# What share of Bi replaced by Sc gives Bi2SeO2 (I4/mmm) the wanted volume per atom

I search for the share of Bi replaced by Sc that gives Bi2SeO2 (I4/mmm) a volume per atom of 18.2 Å³ (tolerance 0.2 Å³), calculating with SevenNet-0 in SevenNet. Runs are possible at 0, 25, 50, 75 and 100 % only, so I have to work with those points.

The first setting I try is 75 %. Result: 16.1 Å³.

Too low. With a single run I cannot tell the direction, so I make a second run at 25 %, which gives 18.2 Å³.

That is within the tolerance, so I stop here after two runs.